Here the question is at what pressure the lattice parameter a of Ge3Sn3As8 (R-3m) comes to 7.878 Å within 0.004 Å, and it is answered by r2SCAN calculations run in the unnamed plane-wave code. Only the settings 0, 0.5, 1 and 2 GPa were accessible in the calculations.

The first run, at 0.5 GPa, gives 7.933 Å. It is known that pressure usually shortens the lattice parameters. With the current value too high, 1 GPa is chosen next and yields 7.914 Å.

Joining the last two runs by a straight line gives an estimate of about 1.95 GPa, and the closest setting that can be used, 2 GPa, gives 7.879 Å. The result meets the target of 7.878 Å within the tolerance, which ends the search.